For Ga3InSe2S2 (P3m1), the minimum direct gap is to be brought to 0.921 eV, within 0.004 eV, by choice of pressure. Each run is a calculation with optB86b-vdW in VASP. The structures used here are those relaxed with PBE+D3(BJ). The calculations are restricted to the settings 0, 1, 2, 3 and 4 GPa.

The search begins at 0 GPa, where the value is 0.911 eV. The first run used a setting at one end of the range, and its value was too low. Only settings on one side remain, so the next run uses 1 GPa. It gives 0.922 eV. The tolerance is met, so no further run is needed. Interpolation places exactly 0.921 eV at roughly 0.91 GPa.